We look for the biaxial strain in the (0001) plane that brings the minimum optical phonon frequency of NiSe2 (CdI2 type) to 119.3 cm⁻¹. A deviation of 0.7 cm⁻¹ is allowed. The method is rVV10, in the unnamed plane-wave code. Runs are possible only at -2.4, -1.2, 0, +1.2 and +2.4 %.

The first run is at 0 %. It gives 115.9 cm⁻¹.

The value is below the target. The direction is not yet known. A second run at -1.2 % gives 119.2 cm⁻¹.

That is close enough. The search took two runs.